From 10 crystals of space group C2/m, find one with a formation energy of −2.0211 eV/atom, to within 0.0900 eV/atom. Candidates are calculated singly with PBEsol+D3(BJ) in SIESTA.

Each candidate's mean atomic mass is listed here:

```
candidate   mean atomic mass (u)
Bi4AsTe4Br                 150.1
In2Ge2O7                    44.3
In2Si2O7                    36.2
Ga2O3                       37.5
CsAg3S2                     86.8
CsCu3S2                     64.6
ZnCdCl4                     53.3
Al2O3                       20.4
BiSbTe2Se                  133.0
Bi4AsSe4Br                 130.7
```

Earlier results for crystals of space group C2/m show that those with a higher mean atomic mass mostly have a higher formation energy. This guides the choice of the next candidate.

1. First comes ZnCdCl4. Its formation energy is −1.2420 eV/atom.
2. Since the value is too high, the search moves to a lower mean atomic mass. The choice is Al2O3 (20.4 u), which gives −3.1197 eV/atom.
3. From the last two results, a linear estimate points to a mean atomic mass of about 39.6 u. Of the remaining crystals, Ga2O3, at 37.5 u, is nearest. It gives −1.9900 eV/atom.

Here the crystal meets the target of −2.0211 eV/atom, and no further candidates need checking.